# Finding the biaxial strain in the (001) plane that gives BaCaTi2O6 (P4/mmm) the wanted mean nearest-neighbour distance

For BaCaTi2O6 (P4/mmm), we look for the biaxial strain in the (001) plane at which the mean nearest-neighbour distance comes to 2.110 Å, allowing 0.001 Å either way. We use rigid-ion Morse in LAMMPS 22 Jul 2025 for each calculation. Only the settings -0.75, 0, +0.75 and +1.5 % can be used for the runs, so we have to pick from this list.

Our first run is at 0 %. It gives 2.106 Å.

The current result is too low. We can use what we know, namely that stretching a crystal usually moves its atoms apart, to pick +0.75 % as the next setting. It gives 2.110 Å. We have hit the target of 2.110 Å closely enough, so no more runs are needed. In total the search took two runs.